### A target mean nearest-neighbour distance among crystals of space group P4/mmm

Using PET-MAD-S 1.6+D3(BJ) in UPET 0.3.1, we calculate the mean nearest-neighbour distance of 8 crystals of space group P4/mmm one at a time until one reaches 2.275 Å, within 0.007 Å.

The following list gives the known mean atomic mass for all candidates.

\begin{tabular}{lr}
\hline
candidate & mean atomic mass (u) \\
\hline
RbN3 & 32 \\
YAlN2 & 36 \\
Sr2HfTiO6 & 50 \\
Na4SrTe2F2 & 53 \\
ScAlN2 & 25 \\
ScGaN2 & 36 \\
ScInN2 & 47 \\
CaAg2H2Cl2 & 47 \\
\hline
\end{tabular}

To decide which candidate to try, we rely on earlier results for crystals of space group P4/mmm, in which those with a higher mean atomic mass mostly also have a larger mean nearest-neighbour distance.

ScAlN2 is calculated first, and its mean nearest-neighbour distance is 2.139 Å. As this falls short, the next choice is RbN3, whose mean atomic mass of 32 u is higher, and its result is 1.650 Å. This goes against the rule of thumb, since RbN3 lands further from the target. Other things than the mean atomic mass matter too, and the search carries on. Since the result is below the target, we turn to a crystal with a higher mean atomic mass, namely Na4SrTe2F2 (53 u). It gives 2.600 Å. Since the result is above the target, we turn to a crystal with a lower mean atomic mass, namely YAlN2 (36 u). It gives 2.280 Å. This crystal satisfies the target of 2.275 Å, which ends the search.